**Finding the pressure that gives TiVMoN3 (P3m1) the wanted lattice parameter a**

The goal is a lattice parameter a of 2.931 Å for TiVMoN3 (P3m1), with a tolerance of 0.001 Å, and the setting we vary is the pressure. Each run is a PBE calculation in VASP. Runs exist for 0, 1.5, 3, 4.5 and 6 GPa. Those are the only settings we can pick from.

At 0 GPa, the first calculation comes out at 2.950 Å. The current value is too high. It is known that pressure usually shortens the lattice parameters. Following that, the next setting is 3 GPa, with a result of 2.941 Å. A straight line through the last two results hits the target at roughly 6.3 GPa. The nearest setting to that is 6 GPa, which gives 2.931 Å. That is within the tolerance, so the search ends here, after three runs.